Search among crystals that contain hafnium for a target Fermi velocity

This search looks among 14 crystals that contain hafnium for a Fermi velocity of 1.992 ×10⁵ m/s, within 0.200 ×10⁵ m/s, calculating one candidate at a time with LDA (VWN) in FLEUR MaX-R8.1. Relaxation of the structures had been done with PBE in advance.

Known values of mean atomic mass for all candidates are as follows.

```json
[
  {"candidate": "ZrHfB2", "structure": "P4/mmm", "mean atomic mass (u)": 73},
  {"candidate": "Hf2CuPt", "structure": "P4/mmm", "mean atomic mass (u)": 154},
  {"candidate": "ScHf", "structure": "Cmmm", "mean atomic mass (u)": 112},
  {"candidate": "HfPdWSi", "structure": "Pmmm", "mean atomic mass (u)": 124},
  {"candidate": "HfTi", "structure": "Cmmm", "mean atomic mass (u)": 113},
  {"candidate": "HfVGe2", "structure": "R-3m", "mean atomic mass (u)": 94},
  {"candidate": "YHf2V", "structure": "Pmm2", "mean atomic mass (u)": 124},
  {"candidate": "HfNbGe2", "structure": "R-3m", "mean atomic mass (u)": 104},
  {"candidate": "ZrHfGe2", "structure": "P4/mmm", "mean atomic mass (u)": 104},
  {"candidate": "HfCrN2", "structure": "P4/mmm", "mean atomic mass (u)": 65},
  {"candidate": "HfNbCN", "structure": "P4/mmm", "mean atomic mass (u)": 74},
  {"candidate": "HfWCN", "structure": "R3m", "mean atomic mass (u)": 97},
  {"candidate": "HfTaC2", "structure": "P4/mmm", "mean atomic mass (u)": 96},
  {"candidate": "HfWN2", "structure": "P-6m2", "mean atomic mass (u)": 98}
]
```

For crystals that contain hafnium, earlier results indicate that the Fermi velocity is mostly lower where the mean atomic mass is higher, which informs the choice of candidate.

1. The first candidate is HfTi, with a Fermi velocity of 2.946 ×10⁵ m/s.
2. YHf2V follows, as its mean atomic mass of 124 u is higher and the last result was too high. The result is 2.116 ×10⁵ m/s.

Here the result falls within the tolerance, identifying this crystal as the one looked for.